Calculations with PBE in VASP 6.6.1 were used to establish at which strain along [0001] under uniaxial stress the uniaxial stress of MgZnSe2 (R-3m) comes to 1.972 GPa, with a tolerance of 0.200 GPa. The runs are restricted to the settings -2, -1, +1 and +2 %.

The first setting tested was −2 %, giving −2.121 GPa. As the result is too low and more stretching needs more tensile stress, the search was moved accordingly. With −1 %, −1.057 GPa was obtained. A straight line through the last two runs reaches the target at about +1.8 %. The nearest available setting, +2 %, gave 2.092 GPa. With this result inside the tolerance, the search was concluded after three runs.